At which pressure does the band gap of GaAlP2 (P3m1) come to 1.34 eV, within 0.01 eV? We answer this with LDA calculations in VASP 6.6.1. We can only run the calculation at 0, 5, 10 and 20 GPa.

To begin with, we calculate at 0 GPa and get 1.36 eV. A first run at the outermost setting gave a value that was too high. The only way to go from there is toward the other end, so we tried 10 GPa next and got 1.31 eV. The linear estimate from the last two runs is about 4.0 GPa. The nearest setting we can use is 5 GPa, and it gives 1.34 eV. That falls within the tolerance, which finishes the search after three runs.